I searched 11 crystals of space group Cmmm for a degree of spin polarisation near the Fermi level of 29.65 %, allowing 3.00 % either way, calculating one candidate at a time with PBEsol in VASP. Each candidate is listed below with its mean atomic mass, known in advance.

```
candidate  mean atomic mass (u)
Co2Ni5Pt                     76
Mn3Zn4Au                     78
NbFe                         74
TaCrTe4                     124
MnPd7                       100
VNF                          28
FeSnH2                       44
Mn7Co                        55
Co3Ir                        92
SrCo2O3                      42
MnIr5                       169
```

For crystals of space group Cmmm, the earlier data suggest a pattern: the mean atomic mass and the degree of spin polarisation near the Fermi level mostly move in opposite directions. So when I needed a lower degree of spin polarisation near the Fermi level, I looked at candidates with a higher mean atomic mass. For the first candidate, SrCo2O3, I obtained 73.80 %. The result was above the target, so the next run was MnPd7, with its higher mean atomic mass of 100 u. It gave 9.10 %. A straight line through the last two results puts the target at a mean atomic mass of about 82 u. Of the candidates left, Mn3Zn4Au comes nearest with 78 u, and it gave 48.30 %. From a linear estimate through the last two results, the target lies near a mean atomic mass of 88 u. The closest remaining candidate is Co3Ir, at 92 u. It gave 29.24 %. The value is close enough to 29.65 %, so this crystal is the one I wanted, found after four runs.